# Adjusting the biaxial strain in the (001) plane to set the mean nearest-neighbour distance of Mo2SiGe3 (Pm)

Using UPET 0.3.1 with PET-OMat-S, we search for the biaxial strain in the (001) plane at which the mean nearest-neighbour distance of Mo2SiGe3 (Pm) comes to 2.599 Å within 0.002 Å. Runs can be carried out at 0, +1, +2 and +3 % but not in between or beyond these settings.

The search begins at 0 %, with a result of 2.586 Å. So far the value is too low. Since stretching a crystal usually moves its atoms apart, the next run moves to the side that this points to, with +2 %, and gives 2.609 Å. A linear estimate from the last two results puts the target near +1.1 %. We therefore run at +1 %, the closest available setting, and obtain 2.599 Å. This is close enough to the target of 2.599 Å, within the tolerance, and the search ends after three runs.